This memo tracks a search: for GeSnSe2 (single layer), what biaxial strain in its plane brings the band gap to 2.031 eV within 0.040 eV? Each run uses GLLB-SC in GPAW 26.7.0. The geometries were taken as relaxed with rev-vdW-DF2, a different method from the one used for these results. We can run the calculations at 0, +1.2, +2.4 and +3.6 % and at no other settings.

First up is +1.2 %, giving 1.707 eV. Since the result is too low and a single run gives no direction, we add a run at +2.4 %, which gives 1.937 eV. The last step went the right way but not far enough, so we go further, to +3.6 %. It gives 2.156 eV. The search ends without a match. +2.4 % and +3.6 % are neighbouring settings whose results bracket 2.031 eV, yet both miss the tolerance. Best available: +2.4 %, with 1.937 eV. Interpolating linearly between them gives about +2.9 %.